Strain along [110] under uniaxial stress required for a chosen band gap in CdPbF4 (P4/mmm)

The aim is to find the strain along [110] under uniaxial stress at which CdPbF4 (P4/mmm) has a band gap of 2.861 eV to within 0.006 eV, using PW91 in FLEUR. The crystal structures had been relaxed beforehand with PBE. Only -1.5, 0, +1.5 and +3 % can be used as settings for the runs.

A first calculation at +1.5 % yields 2.907 eV. The value lies above the target, so a second point at +3 % was calculated to fix the direction. It gives 2.862 eV. That falls within the tolerance, which ends the search after two runs.